The search covers 13 point defects in crystals that contain nitrogen, and ends when a candidate with a maximum gap near the Fermi level of 2.3 eV, within 0.1 eV, is found. Each r2SCAN calculation is done in VASP 6.6.1. The candidates and their distance to the site's neighbours, taken from earlier calculations, are shown below.

| candidate | crystal structure | defect | mean distance to neighbours (Å) |
|---|---|---|---|
| YSc3InN5 | R3m | Si-doped, cell of 30 atoms | 2.527 |
| Mg3BN3 | P4/mmm | C-doped, cell of 56 atoms | 2.175 |
| Y2Sc2AlN5 | Cm | 25% Pb | 2.536 |
| CuPN2 | I-42d | Sb-doped, cell of 40 atoms | 1.966 |
| LiH2N | I-4 | 25% C | 1.108 |
| GeN2 | Pa-3 | O-doped, cell of 24 atoms | 1.954 |
| Si3Ge3N8 | R-3m | S-doped, cell of 28 atoms | 2.214 |
| InN | zinc blende | Ge-doped, cell of 32 atoms | 2.499 |
| YGa2InN4 | I-4 | Hf-doped, cell of 32 atoms | 2.078 |
| B6P5N | Cm | Si-doped, cell of 48 atoms | 1.834 |
| B3PN2 | Cmc2_1 | 5.56% Si | 1.813 |
| Al5GaN6 | P31m | C-doped, cell of 36 atoms | 1.961 |
| Si5GeN8 | I-4 | 20% In | 2.042 |

The choice is guided by earlier results for point defects in crystals that contain nitrogen: in these, the maximum gap near the Fermi level is mostly smaller where the distance to the site's neighbours is larger.

The first candidate is C-doped Al5GaN6, with a maximum gap near the Fermi level of 3.7 eV.

As the result is too high, the search moves to a larger distance to the site's neighbours, choosing Ge-doped InN (2.499 Å). This gives 0.2 eV.

A straight line through the last two results puts the target at a distance to the site's neighbours of about 2.176 Å. Of the candidates left, C-doped Mg3BN3 comes nearest (2.175 Å), and it gives 0.2 eV.

The value is below the target. The next candidate has a smaller distance to the site's neighbours: Sb-doped CuPN2, at 1.966 Å, which gives 1.4 eV.

The search ended without a match. Going by the results so far and the rule that guided the search, the wanted crystal should have a distance to the site's neighbours between 1.961 Å and 1.966 Å, but none of the untried candidates falls within that range. The closest result was that of Sb-doped CuPN2, at 1.4 eV.